r2SCAN calculations in VASP 6.6.1 are used to find the strain along [010] under uniaxial stress at which the mean nearest-neighbour distance of MgZnO2 (Cm) equals 1.968 Å to within 0.001 Å. Runs are available at -2.4, -1.2, 0, +1.2 and +2.4 % and at no other settings.

At +2.4 %, the starting point, the calculation yields 1.970 Å.

The value obtained so far is too high. Since stretching a crystal usually moves its atoms apart, the next run uses +1.2 %, which gives 1.968 Å.

That is within the tolerance, and the search stops here, after two runs in total.